For NiPt3Si3Ge (Pm), the question is which strain along [001] under uniaxial stress brings the density to 11.280 g/cm³, within 0.008 g/cm³. This is answered by calculations with r2SCAN in VASP. Runs are limited to 0, +1, +2 and +3 %, and no intermediate settings are available.

The initial calculation at +3 % yields 11.220 g/cm³. Physically, stretching a crystal usually lowers its density. As the value so far is too low, the next run was made with +1 %, which yields 11.304 g/cm³. The last two results define a straight line that meets the target at about +1.6 %. At +2 %, the nearest setting available, the value is 11.262 g/cm³. None of the available settings gives a result within the tolerance of the target value. The target, 11.280 g/cm³, lies between the results for +1 % and +2 %, which are adjacent settings. The closest result is 11.262 g/cm³, for +2 %, and a straight line between the two results meets the target at about +1.6 %.